To find an effective hole mass of 0.9 mₑ, within 0.2 mₑ, among 10 crystals of space group P-4m2 that contain oxygen, we evaluate the candidates one at a time with r2SCAN in GPAW 26.7.0.

For each candidate, earlier calculations already provide the band gap. The following table summarises these values.

```
candidate      band gap (eV)
HfSnO4                   2.6
YTaO4                    2.9
Zr2Hf4SiGeO16            4.5
Hf4Ti2SiGeO16            4.3
Hf4SiGeSn2O16            3.9
LaNbO4                   1.8
ZnCdO2                   0.3
TaBiO4                   1.4
LuTaO4                   2.5
YNbO4                    2.1
```

For crystals of space group P-4m2 that contain oxygen, earlier results link a larger band gap to a larger effective hole mass in most cases, and the search relies on this link.

The first candidate is Hf4Ti2SiGeO16, and its effective hole mass is 5.7 mₑ. That is too high, so the next candidate has a smaller band gap: TaBiO4, at 1.4 eV. It gives 0.8 mₑ. This matches the target of 0.9 mₑ, and the search stops after two runs.